Using PBE in GPAW 26.7.0, I searched for the biaxial strain in the (001) plane at which HfCo2Si2 (I4/mmm) has a density of 8.7 g/cm³, within 0.1 g/cm³. I can only run the calculation at the following settings: -4.5, -3, -1.5 and 0 %.

The first run, at -4.5 %, gives 9.2 g/cm³.

So far the value is too high. Since stretching a crystal usually lowers its density, I moved to -3 %, which gives 9.0 g/cm³.

The change went the right way but fell short. Going further, to -1.5 %, gives 8.9 g/cm³.

That was the right direction, but not far enough. The next run, at 0 %, gives 8.7 g/cm³.

That result lies close enough to the target of 8.7 g/cm³, and the search stops after four runs.